**Searching crystals of three elements for a target maximum zone-centre phonon frequency without LO shift**

Target: maximum zone-centre phonon frequency without LO shift of 470 cm⁻¹ ± 20 cm⁻¹ among 14 crystals of three elements. Candidates are calculated one by one with PBEsol in GPAW.

Each candidate's mean atomic mass is known in advance, as follows:

```
candidate	mean atomic mass (u)
Rb2VF6 (Fm-3m)	37.32
Mg2SeS (P-4m2)	39.91
LiTlGe (P6_3mc)	94.65
CsLiTe (P4/nmm)	89.15
NbPtSi (half-Heusler)	105.36
Zr2HfN3 (P-3m1)	67.16
Al2RhRu (P4/mmm)	64.49
Na2GaIn (F-43m)	57.63
Si3SnC4 (Amm2)	31.38
ZnPd2Bi (Heusler)	121.80
TaMoN2 (P4/mmm)	76.23
CrPtSb2 (P-3m1)	122.65
NaLiS2 (P6_3/mmc)	23.51
ZrMoTe8 (P422)	120.80
```

The choice of candidates follows a trend seen earlier for crystals of three elements. Those with a higher mean atomic mass mostly have a lower maximum zone-centre phonon frequency without LO shift.

Al2RhRu is calculated first and gives 388 cm⁻¹. The result is too low. Moving to a lower mean atomic mass, Na2GaIn at 57.63 u gives 189 cm⁻¹. The rule of thumb fails for Na2GaIn: its result moved away from the target. So mean atomic mass is not the only factor. The search goes on. To bring the value up, NaLiS2 is chosen for its lower mean atomic mass (23.51 u). Result: 479 cm⁻¹. The result is close enough to 470 cm⁻¹, and the search ends with this crystal.